## Selecting from bismuth-doped crystals that contain sulfur by substitution energy

Among 10 bismuth-doped crystals that contain sulfur, we look for one whose substitution energy is 2.9 eV, allowing 0.1 eV. Each candidate's substitution energy is calculated in turn using r2SCAN in VASP 6.6.1.

Earlier calculations provide the change in volume per atom for each of the candidates, which we collect in the table below.

```
candidate,crystal structure,defect,change in volume (%)
SnS2,I-42d,"Bi-doped, cell of 30 atoms",1.430
Zn3SeS2,P3m1,"Bi-doped, cell of 24 atoms",2.687
HfSnS4,Imma,"Bi-doped, cell of 24 atoms",2.421
In2S3,R-3c,"Bi-doped, cell of 40 atoms",1.492
Cd4Se3S,P3m1,"Bi-doped, cell of 32 atoms",1.603
ZnAlGaS4,I-4,"Bi-doped, cell of 35 atoms",4.806
Hg2TeS,R3m,"Bi-doped, cell of 28 atoms",0.283
NaAlTeS,Pmm2,"Bi-doped, cell of 32 atoms",0.438
PtS,P4_2/mmc,"Bi-doped, cell of 32 atoms",3.335
Zn2BeCd3S6,P3m1,"Bi-doped, cell of 36 atoms",1.308
```

Since earlier results for bismuth-doped crystals that contain sulfur show that a larger change in volume per atom mostly comes with a higher substitution energy, we choose the next candidate with this in mind.

1. The first candidate is Bi-doped Zn3SeS2, whose substitution energy comes out at 3.2 eV.
2. The value is too high. A smaller change in volume per atom should help, so we take Bi-doped HfSnS4, whose change in volume per atom is 2.421 %, and obtain 5.1 eV.
3. The result for Bi-doped HfSnS4 moved away from the target, against the rule of thumb, so the change in volume per atom is not all that counts. The search continues nonetheless. Since the result is above the target, we turn to a crystal with a smaller change in volume per atom, namely Bi-doped NaAlTeS (0.438 %). It gives 1.4 eV.
4. Taking the last two results as points on a straight line places the target at a change in volume per atom near 1.242 %. With 1.308 %, Bi-doped Zn2BeCd3S6 is the nearest remaining candidate. It gives 2.9 eV.

The search is thus finished after four runs, since this crystal is the one we set out to find.